Using PET-MAD-S 1.6 in UPET, we determine the strain along [111] under uniaxial stress at which Mg2Si (antifluorite) attains a uniaxial stress of 0.9 GPa, to within 0.2 GPa. We compute this quantity only at -1.6, -0.8, +0.8 and +1.6 %.

The search begins at +1.6 %, which yields 1.8 GPa. With the current value too high, we turn to +0.8 %, because more stretching needs more tensile stress. This run yields 0.9 GPa. The result meets the tolerance, and no further runs are needed.